At which strain along [010] under uniaxial stress does the mean nearest-neighbour distance of ZrTi2Pb3O9 (Cmm2) reach 2.0232 Å, within 0.0007 Å? Calculations with PBE in Quantum ESPRESSO 7.5 answer this. The accessible settings are limited to 0, +1.2, +2.4 and +3.6 %.

Starting at 0 % gives 2.0183 Å.

With the value too low and given that stretching a crystal usually moves its atoms apart, the next run uses +2.4 %. It gives 2.0282 Å.

A straight line through the last two runs reaches the target at about +1.2 %. The nearest available setting, +1.2 %, gives 2.0231 Å.

This meets the target within the tolerance, and no further runs are needed.